Matching a required formation energy among crystals that contain niobium

Among 11 crystals that contain niobium, one with a formation energy of −0.5490 eV/atom, within 0.0800 eV/atom, is sought. Calculations use SevenNet-0 in SevenNet, one candidate per run.

Mean atomic mass is already known for each candidate:

<table>
<tr><th>candidate</th><th>structure</th><th>mean atomic mass (u)</th></tr>
<tr><td>TaNbW2</td><td>P4/mmm</td><td>160</td></tr>
<tr><td>NbAsP</td><td>Cm</td><td>66</td></tr>
<tr><td>TaNbCN</td><td>R-3m</td><td>75</td></tr>
<tr><td>Sr2NbBiO6</td><td>Pmm2</td><td>57</td></tr>
<tr><td>NaSrHfNbO6</td><td>F-43m</td><td>48</td></tr>
<tr><td>Ba2CaNb4PbO12</td><td>I4/mmm</td><td>54</td></tr>
<tr><td>NbSbO4</td><td>Cmmm</td><td>46</td></tr>
<tr><td>K3Nb2BiO9</td><td>P4mm</td><td>44</td></tr>
<tr><td>Zr2NbN3</td><td>P-3m1</td><td>53</td></tr>
<tr><td>TaNbC2</td><td>Fd-3m</td><td>74</td></tr>
<tr><td>Ba2NbInO6</td><td>Amm2</td><td>58</td></tr>
</table>

The choice is guided by earlier results for crystals that contain niobium: where the mean atomic mass is higher, the formation energy is mostly higher as well.

1. First run: Sr2NbBiO6, giving −2.3801 eV/atom.
2. The result is below target. Next is TaNbW2, with a higher mean atomic mass of 160 u, giving −0.1703 eV/atom.
3. To bring the value down, TaNbC2 (mean atomic mass 74 u, so lower) is tried: −0.5897 eV/atom.

With this result inside the tolerance, this crystal is the answer. The search ends.